Tuning the volume per atom of MgCu2SiS4 (I-42m) by biaxial strain in the (001) plane

We looked for the biaxial strain in the (001) plane at which MgCu2SiS4 (I-42m) has a volume per atom of 18.25 Å³, to within 0.01 Å³, using PBEsol in the unnamed code. Calculations could be set up at 0, +0.75, +1.5 and +2.25 % and at no other settings.

The search began at +2.25 %. The result was 18.50 Å³. Because stretching a crystal usually gives it more volume and the last result was too high, the next setting followed directly: +0.75 %. Its run gave 18.34 Å³. A straight line through the last two runs reached the target at about -0.09 %. The nearest available setting was 0 %, which gave 18.25 Å³. This was within the tolerance, so the search ended after three runs.